# Adjusting biaxial strain in the (0001) plane to reach a specified volume per atom in MgCdTeS (P3m1)

Target: a volume per atom of 27.630 Å³ (tolerance 0.060 Å³) for MgCdTeS (P3m1), to be reached by adjusting the biaxial strain in the (0001) plane. Method PBEsol, code GPAW. Only the settings -3.6, -2.4, -1.2 and 0 % are available for runs.

The search begins at -3.6 %, which gives 27.184 Å³. The search moves to -1.2 %, because the value is too low and stretching a crystal usually gives it more volume. At -1.2 % the result is 27.989 Å³.

A straight line through the last two runs reaches the target at about -2.3 %. The nearest available setting is -2.4 %, which gives 27.590 Å³. That meets the target of 27.630 Å³. Search complete.

For reference, the runs described so far, in the order they were made:

| strain (%) | volume per atom (Å³) |
|---|---|
| -3.6 | 27.184 |
| -1.2 | 27.989 |
| -2.4 | 27.590 |